Which of 13 crystals that contain magnesium has a minimum direct gap of 3.0 eV, within 0.1 eV? This is found by calculations with r2SCAN+D3(BJ) in VASP, one candidate at a time. For the structures, an earlier relaxation with PBEsol was used. The candidates are listed below, with their known mean atomic mass.

```
candidate          mean atomic mass (u)
MgSiO3 (C2/m)                        20
MgZnTe2 (Cm)                         86
MgCd3O4 (Amm2)                       53
MgCd5Se4S2 (P3m1)                    81
Mg2Pb3SeS4 (Imm2)                    88
Mg5ZnO6 (P-3m1)                      24
Mg2ZnCdO4 (Amm2)                     36
Mg6ZnO7 (C2/m)                       23
YbMg2Sb2 (P-3m1)                     93
MgZnSe2 (R3m)                        62
Mg2GeSnO6 (R3)                       34
MgZn3S4 (P3m1)                       44
MgZnO2 (R-3m)                        30
```

Earlier results for crystals that contain magnesium show that those with a higher mean atomic mass mostly have a smaller minimum direct gap. This is used to guide the choice.

For Mg6ZnO7, taken first, a minimum direct gap of 4.9 eV is found. Too high a value is found. Next comes MgZnSe2, whose mean atomic mass is higher, at 62 u. The result is 2.3 eV. A linear estimate points to a mean atomic mass of about 52 u. Among the remaining crystals, MgCd3O4 is closest (53 u). For it, 0.7 eV is found. The rule of thumb fails for MgCd3O4. Its result lies further from the target. The mean atomic mass alone is not enough. The search proceeds. Since the result is too low, I chose a crystal with a lower mean atomic mass next, namely Mg5ZnO6 (24 u), and it gives 4.2 eV. From a straight line through the last two results, about 34 u is expected for the mean atomic mass. Mg2GeSnO6 is nearest among those left, with 34 u. It gives 4.0 eV. The value is too high. The next candidate, MgZn3S4, has a higher mean atomic mass (44 u). For it, 3.0 eV is obtained. The crystal sought has therefore been found.